# Finding the biaxial strain in the (100) plane that gives BiVO4 (I4_1/amd) its target minimum direct gap

The question for BiVO4 (I4_1/amd) is at which biaxial strain in the (100) plane its minimum direct gap reaches 2.912 eV, within 0.008 eV. We answer it with r2SCAN calculations in VASP 6.6.1. We can run the calculations at -1.6, -0.8, 0, +0.8 and +1.6 % and at no other settings.

We start at 0 % and get 2.847 eV.

That is too low, and one run does not show which way to move, so the second run goes at -1.6 %. It gives 2.763 eV.

A linear estimate from the last two points puts the target near +1.24 %, so we run the closest setting, +1.6 %, and get 2.928 eV.

Since 0 % and +1.6 % bracket the target, we try +0.8 %, which sits between them, and get 2.888 eV.

No setting hits the target. The target of 2.912 eV falls between the results for +0.8 % and +1.6 %, but neither lands within the tolerance. The closest is +1.6 %, at 2.928 eV. A straight line between the two puts the target at roughly +1.28 %.